Searching crystals of space group C222 that contain oxygen for a chosen bulk modulus

We have 12 crystals of space group C222 that contain oxygen. We want one whose bulk modulus is 185.5 GPa, give or take 5.0 GPa. Candidates are calculated one by one with PET-OMat-S in UPET.

Each candidate's mean nearest-neighbour distance is already known from earlier work. Here they are.

```
candidate  mean nearest-neighbour distance (Å)
HfTa2VO8                                2.0123
Hf3WO8                                  2.0621
HfV2O6                                  1.8268
HfNb2O6                                 1.9339
ZrTiMo2O8                               2.0014
ZrTi2NbO8                               2.0000
HfTi2NbO8                               1.9985
TaNbV2O8                                2.0044
HfVMo2O8                                1.9931
ZrHf3O8                                 2.0676
Ti2NbVO8                                1.9690
Zr3HfO8                                 2.0764
```

For crystals of space group C222 that contain oxygen, earlier results link mean nearest-neighbour distance and bulk modulus. Where the mean nearest-neighbour distance is larger, the bulk modulus is mostly higher too. That steers the search. The first candidate is ZrTi2NbO8. Its bulk modulus comes out at 173.9 GPa. That is too low. So we pick a crystal with a larger mean nearest-neighbour distance: HfTa2VO8, whose mean nearest-neighbour distance is 2.0123 Å. It gives 153.3 GPa. HfTa2VO8 does not follow the rule of thumb. Its result is further from the target. Other things besides the mean nearest-neighbour distance matter, so we press on. A larger mean nearest-neighbour distance should bring the value up. So we try Hf3WO8, at 2.0621 Å. The result is 184.1 GPa. That matches 185.5 GPa. The search ends after three runs.